### Which biaxial strain in the (111) plane gives MnCo (CsCl type) the wanted strain normal to the plane

To find the biaxial strain in the (111) plane at which the strain normal to the plane of MnCo (CsCl type) is -0.867 %, within 0.200 %, I ran a series of calculations with LDA in CP2K 2026.2. Bear in mind that the calculations can be set up at -3, -1.5, +1.5 and +3 % and at no other settings.

At -3 %, the first calculation came out at 2.405 %.

Since the value was too high and a crystal that is stretched in a plane usually gets thinner across it, the sensible next step was +1.5 %. It gave -0.917 %.

Since this lies within the tolerance, the search was complete after two runs.

Exactly -0.867 % would lie at about +1.43 %, going by an interpolation between the runs.